Finding the right uniaxial strain along z for the volume per atom of Cu (fcc)

Which uniaxial strain along z puts the volume per atom of Cu (fcc) at 11.62 Å³, allowing 0.02 Å³ either way? Runs with r2SCAN in the unnamed plane-wave code provide the answer. Runs were possible at a fixed set of values, namely 0, +0.5, +1, +1.5, +2, +2.5 and +3 %.

A first run at 0 % returns 11.44 Å³. So far the value is too low. Physics tells us that stretching a crystal usually gives it more volume. That points the search toward +0.5 %. The run there gives 11.50 Å³. Drawing a straight line through the last two results points to about +1.50 %. The closest setting we can use is +1.5 %. It gives 11.61 Å³. That counts as a match for 11.62 Å³. The search stops after three runs.